The question was which of 12 crystals of space group Cm that contain selenium came to a minimum direct gap of 0.48 eV, within 0.06 eV. Candidates were calculated one after the other with PBEsol in SIESTA. Listed below is the mean atomic mass of each candidate, known in advance.

```
candidate,mean atomic mass (u)
Ge2Bi2Se5,106.5
Zn6Cd2SeS7,57.5
Mg6Te3SeS2,56.0
Mn2CuSbSe4,76.4
Cd4TeSe3,101.8
Mn2CuAsSe4,70.5
Sb2As2Te5Se,111.0
Ge6TeSe5,79.9
Cd4Te2SeS,102.0
Mn2CuBiSe4,87.3
Sc2Sb2Te5Se,105.0
Ge4Sn4Te7Se,108.6
```

Among crystals of space group Cm that contain selenium, a higher mean atomic mass had mostly gone with a smaller minimum direct gap in earlier results. The search was steered by this. First candidate: Ge6TeSe5. Its minimum direct gap came out as 0.38 eV. Too low, so a crystal with a lower mean atomic mass was taken next: Mn2CuSbSe4 (mean atomic mass 76.4 u). It gave 0.52 eV. That matched the target of 0.48 eV within the tolerance, and the search among crystals stopped here.